Selecting among crystals of space group P4/mmm that contain sulfur by their longitudinal speeds of sound

The aim is to find, among 11 crystals of space group P4/mmm that contain sulfur, one with a longitudinal speed of sound of 4.440 km/s to within 0.090 km/s. I compute the longitudinal speed of sound for one candidate at a time using PBEsol in VASP 6.6.1. The table gives the mean nearest-neighbour distance of every candidate, as obtained in earlier calculations.

```
candidate  mean nearest-neighbour distance (Å)
TaSF2                                    2.102
Ge4Se3S                                  2.720
Ca2SeS                                   2.881
La2SeS                                   2.958
TlCu4S3                                  2.422
CdSnS2                                   2.778
CdHgS2                                   2.718
Li4SeS                                   2.493
Pb2SeS                                   3.004
CaPbS2                                   2.891
NbSF2                                    2.104
```

Earlier results for crystals of space group P4/mmm that contain sulfur show that those with a larger mean nearest-neighbour distance mostly have a lower longitudinal speed of sound. I use this trend to guide the choice of the next candidate. I begin with Li4SeS and find a longitudinal speed of sound of 5.769 km/s. Since the value is too high, the next candidate should have a larger mean nearest-neighbour distance. I take CaPbS2 (2.891 Å), which yields 4.464 km/s. The value agrees with 4.440 km/s within the tolerance, so this crystal is the answer to the search.